Locating the pressure at which AlRu (CsCl type) attains a target Fermi velocity

This search seeks the pressure for which AlRu (CsCl type) has a Fermi velocity of 5.682 ×10⁵ m/s, with a tolerance of 0.020 ×10⁵ m/s. Each run is a PBE calculation performed in FLEUR MaX-R8.1. All structures were first relaxed using r2SCAN, and the present calculations were performed on these relaxed structures. Calculations are available only at the following settings: 0, 3, 6 and 12 GPa.

The initial setting is 12 GPa. This gives 5.917 ×10⁵ m/s. The first run used the extreme setting, and the value it gave is too high. Only settings on one side of the range remain, so 3 GPa is tried next. It gives 5.678 ×10⁵ m/s. The result lies within the tolerance, so the search is concluded.